Target: a Debye temperature of 443.74 K, within 10.00 K, among 11 crystals that contain silicon. Each candidate is calculated with PBEsol in VASP, one after the other.

The table below gives the known mean atomic mass for every candidate.

```
candidate	mean atomic mass (u)
SiGe (Pmma)	50
LaSi (Pnma)	83
Mg2Si (antifluorite)	26
Sr2SiGeO6 (Fm-3m)	37
ScHfNi4Si4 (Cmmm)	57
NiSi2 (fluorite)	38
IrRuSiGe (P4mm)	99
Ti4Pt4Si3Ge (P-43m)	94
Zr3Si3N8 (R-3m)	34
LaAlSi (I4_1md)	65
TiTaSi2 (P4/mmm)	71
```

Among crystals that contain silicon, a higher mean atomic mass mostly goes with a lower Debye temperature, according to earlier results. This guides the choice of candidates.

First calculated is Mg2Si. Its Debye temperature comes out as 569.29 K. The result lies above the target. Next is SiGe, whose mean atomic mass of 50 u is higher, and the calculation gives 450.27 K. With this value inside the tolerance, the crystal is the one sought, and the workflow finishes after two runs.